At what pressure does the Grüneisen parameter of Ir (fcc) reach 2.318, within 0.006? We answer this with PBEsol calculations in Quantum ESPRESSO. Runs are limited to 0, 4, 8 and 12 GPa, and no intermediate settings are available.

We begin at 4 GPa, which gives 2.400. The value exceeds the target. Since one run alone does not indicate the direction, we try 0 GPa next and obtain 2.448. A straight line through the last two runs reaches the target at about 10.8 GPa. The nearest available setting is 12 GPa, which gives 2.318. This agrees with the target of 2.318 within the tolerance, and the search ends after three runs.